### Tuning the minimum direct gap of GaN (wurtzite) through the biaxial strain in the (11-20) plane

At which biaxial strain in the (11-20) plane does the minimum direct gap of GaN (wurtzite) reach 3.32 eV, within 0.05 eV? Calculations with HSE06@PBE in GPAW are used to find out. Relaxation of the structures was done separately, with LDA, before the present calculations. Results can be obtained at 0, +1.2, +2.4 and +3.6 %, but not at intermediate settings.

At 0 %, the starting point, the result is 3.40 eV.
A value too high at the extreme setting leaves settings on one side only. Of these, +2.4 % comes next. Its result is 2.92 eV.
With the target between the values at 0 % and +2.4 %, the search moves to +1.2 %, which gives 3.17 eV.
No setting meets the tolerance. The target of 3.32 eV lies between the results for 0 % and +1.2 %, which are neighbouring settings, but neither result is close enough. The closer is 0 %, with 3.40 eV. A straight line between the two results reaches the target at about +0.4 %.